At what pressure does the lattice parameter c of Zr3HfO8 (P4/mmm) reach 10.22 Å, to within 0.01 Å? We answer this with calculations using SevenNet-0 in SevenNet. Only the settings 0, 2.5, 5 and 7.5 GPa are open to calculation, and no values in between can be tried.

We begin at 0 GPa and obtain 10.26 Å. So far the value is too high. Physics gives a clear hint here: pressure usually shortens the lattice parameters. Following that hint, we move to 2.5 GPa and obtain 10.22 Å. This result lies within the tolerance, which completes the search.